For Mo (bcc), the question is which strain along [001] under uniaxial stress gives a volume per atom of 15.164 Å³, within 0.020 Å³. Calculations with SG4, run in VASP 6.6.1, are used to answer it. For this question, results exist at -2.4, -1.2, 0, +1.2 and +2.4 % only.

We begin at 0 %, where the calculation gives 15.349 Å³. The value so far is too high. Since stretching a crystal usually gives it more volume, the next setting to try is -1.2 %, which gives 15.256 Å³. From the last two runs, a linear estimate places the target at roughly -2.4 %. The next run is at -2.4 %, the closest available setting, and yields 15.170 Å³. Since this lies within the tolerance, the search is finished.